**Which of the crystals that contain niobium has the wanted Debye temperature**

We search 12 crystals that contain niobium for a Debye temperature of 488.3 K, within 10.0 K, calculating one candidate at a time with CHGNet 0.3.0 in the chgnet package. Earlier calculations provide the volume per atom for each of the candidates, which we collect in the table below.

| candidate | structure | volume per atom (Å³) |
|---|---|---|
| HfTi2NbO8 | C2/m | 11.633 |
| SrNbO3 | cubic perovskite | 13.659 |
| NbIr3 | Cu3Au type | 15.228 |
| NbRu3 | Cu3Au type | 15.008 |
| Sr3HfNb2O9 | P4/mmm | 13.897 |
| NbSi2 | P6_222 | 14.758 |
| TaNbVMoO8 | Cmm2 | 12.085 |
| Hf2TiNbO8 | Cm | 14.026 |
| HfTi2NbO8 | Cmmm | 11.624 |
| Ta2NbVO8 | Cmm2 | 12.106 |
| ZrTi2NbO8 | C2/m | 11.779 |
| Ba2NbFeO6 | Amm2 | 14.059 |

Earlier results for crystals that contain niobium show that those with a larger volume per atom mostly have a lower Debye temperature, and we use this to guide the choice of the next candidate. Beginning with Ta2NbVO8, we find a Debye temperature of 366.7 K. As this falls short, the next choice is HfTi2NbO8 (Cmmm), whose volume per atom of 11.624 Å³ is smaller, and its result is 489.2 K. This is the crystal we were looking for, so the search ends here after two runs.